# Selecting a crystal by mean nearest-neighbour distance from crystals that contain lanthanum

A mean nearest-neighbour distance of 2.6203 Å, within 0.0400 Å, is the target for a search among 9 crystals that contain lanthanum. The calculations use PET-MAD-S 1.6+D3(BJ) in UPET, one candidate after another.

The table lists the known mean atomic mass of every candidate.

```
candidate          mean atomic mass (u)
LaYN2 (C2/m)                      63.96
La2Ti2O7 (Fd-3m)                  44.14
KLaBr3Cl (R3m)                    75.53
LaCuO2 (R-3m)                     58.61
KLaCl4 (R-3m)                     53.30
La4LuSc3O12 (P-1)                 52.87
KLaBr4 (R-3m)                     82.94
LaTaO4 (Cmc2_1)                   63.98
LaAlO3 (Imma)                     42.78
```

Among crystals that contain lanthanum, a higher mean atomic mass has mostly gone with a larger mean nearest-neighbour distance in earlier results, and the search uses this as a guide.

The first candidate is KLaCl4, with a mean nearest-neighbour distance of 2.8992 Å. The result is too high. A crystal with a lower mean atomic mass follows, LaAlO3 at 42.78 u, and gives 2.0181 Å. A linear estimate from the last two results points to a mean atomic mass of about 49.97 u. The closest remaining candidate is La4LuSc3O12, at 52.87 u, which gives 2.1538 Å. After three runs, no crystal has been found. The results and the guiding rule place the mean atomic mass of the wanted crystal between 52.87 u and 53.30 u. None of the remaining candidates has a mean atomic mass in this interval. The nearest value, 2.8992 Å, belongs to KLaCl4.